Finding the thickness of a film with (11-20) faces that gives AlGa2As3 (P3m1) a chosen ionisation energy

The task is to find the thickness of a film with (11-20) faces at which the ionisation energy of AlGa2As3 (P3m1) reaches 5.497 eV, within 0.010 eV. We answer this with HSE06@PBE calculations in GPAW 26.7.0. The relaxation of the structures was carried out with r2SCAN, before the calculations reported here. In this workflow the setting can take the values 4, 6, 8 and 10 Å and nothing in between.

Our first setting is 4 Å. The result is 5.773 eV. With the first result too high and the first setting already at the edge of the range, there is only one direction left to search. Running 8 Å next gives 5.496 eV. The result is within the tolerance, which ends the search.